Search among crystals that contain sulfur for a target electronic permittivity

To identify which of 14 crystals that contain sulfur had an electronic permittivity of 12.65 within 0.40, the candidates were calculated individually with PBE+D3(BJ) in VASP.

Previously calculated values of the band gap for the candidates were as follows.

```
candidate         band gap (eV)
SiS2 (Ibam)               2.628
SiS2 (P4_2/nmc)           1.542
MoTeS (P6_3mc)            0.370
ZnSnS2 (Cm)               1.082
WS2 (P6_3/mmc)            0.894
LiS2ClO2 (Imm2)           1.929
SnS2 (CdI2 type)          1.231
Al2SeS (P-3m1)            1.221
Cu2WS4 (P-42m)            1.249
Na2SO4 (Fddd)             5.209
PtSn2S6 (P-3m1)           0.631
WMo3S8 (Pmm2)             0.774
Al2SeS (P6_3mc)           1.226
SiS2 (CdI2 type)          1.334
```

For crystals that contain sulfur, previous results indicated that the band gap and the electronic permittivity mostly moved in opposite directions, those with a larger band gap having a lower electronic permittivity. This informed the selection.

SnS2 was calculated first, and its electronic permittivity was found to be 8.06. Being too low, the result led to the choice of MoTeS, a crystal with a smaller band gap of 0.370 eV, which yielded 16.46. By a linear estimate from the two latest results, the target corresponds to a band gap of about 0.761 eV. The closest remaining candidate, WMo3S8 at 0.774 eV, yielded 12.44. This crystal satisfied the requirement of 12.65, and the search closed after three runs.